The aim is to find the pressure at which the mean nearest-neighbour distance of CdPbS2 (I4/mcm) reaches 2.7312 Å, within 0.0030 Å. This is determined by calculations with SevenNet-0 in SevenNet. Runs can be carried out at 0, 1.5, 3, 4.5 and 6 GPa only.

At 0 GPa, the starting point, the calculation returns 2.7467 Å. The present value is too high. As pressure usually brings the atoms closer together, the appropriate next setting is 1.5 GPa. The calculation at this setting gives 2.7304 Å. This value agrees with the target of 2.7312 Å within the tolerance, so no further run is required.